## Search of crystals that contain barium by mean nearest-neighbour distance

Which of 14 crystals that contain barium has a mean nearest-neighbour distance of 2.1959 Å, within 0.0200 Å? The mean nearest-neighbour distance is calculated for one candidate at a time, with SevenNet-0+D3(BJ) in SevenNet. Known values of the mean atomic mass for all candidates:

| candidate | mean atomic mass (u) |
|---|---|
| BaSnO3 (cubic perovskite) | 61 |
| BaTiO3 (R3m) | 47 |
| CsBaI3 (cubic perovskite) | 130 |
| Ba3ZrPb2O9 (P-3m1) | 71 |
| Ba2Al3GaO8 (P3) | 40 |
| Ba2TaAsO6 (Fm-3m) | 63 |
| BaLaScO4 (I4mm) | 55 |
| BaSrTi2O6 (I4mm) | 42 |
| Ba2HfTiO6 (Amm2) | 60 |
| Ba4Hf2TiPbO12 (I4/mmm) | 68 |
| Ba3SrZr4O12 (Im-3m) | 53 |
| BaSr3Zr4O12 (Im-3m) | 48 |
| Ba3In2O6 (I4/mmm) | 67 |
| BaTl2O2 (R-3m) | 116 |

For crystals that contain barium, those with a higher mean atomic mass mostly have a larger mean nearest-neighbour distance. This guides the choice.

Ba4Hf2TiPbO12 is calculated first. Its mean nearest-neighbour distance is 2.2258 Å. The value is too high. A lower mean atomic mass should help, so we try Ba3In2O6 (67 u). It gives 2.2702 Å. The result for Ba3In2O6 moved away from the target. This goes against the rule of thumb. So the mean atomic mass is not all that counts. The search goes on. Ba2TaAsO6 follows, chosen for its lower mean atomic mass of 63 u. Result: 2.2091 Å. This crystal fits. The search stops here.